Screening crystals of space group I-4 that contain sulfur for a target band gap

The question is which of 9 crystals of space group I-4 that contain sulfur has a band gap of 2.22 eV, to within 0.10 eV. Candidates are calculated one after the other with AM05 in VASP 6.6.1. The mean atomic mass is already known for every candidate. The table below lists it.

| candidate | mean atomic mass (u) |
|---|---|
| InPS4 | 45.7 |
| Ga4Ge2SeS | 66.9 |
| Ga2CdS4 | 54.3 |
| BeSO4 | 17.5 |
| AlGaAu2S4 | 77.4 |
| Na2AlGaS4 | 33.9 |
| AlGaAg2S4 | 55.1 |
| ZnGa2S4 | 47.6 |
| ScPS4 | 34.0 |

Among crystals of space group I-4 that contain sulfur, a higher mean atomic mass mostly goes with a smaller value of the band gap, according to earlier results. The search uses this relation.

First, AlGaAg2S4 is examined. Its band gap is 1.47 eV. The target lies above this value. The next crystal should have a lower mean atomic mass, and InPS4, at 45.7 u, is chosen. Its result is 2.46 eV. Fitting a straight line through the last two results points to a mean atomic mass of about 48.0 u. ZnGa2S4 is the closest candidate left, at 47.6 u, and gives 2.42 eV. The value exceeds the target, so the search moves to a higher mean atomic mass. The next candidate, Ga2CdS4, has 54.3 u. It yields 2.25 eV. This crystal is therefore the one sought, and the search ends.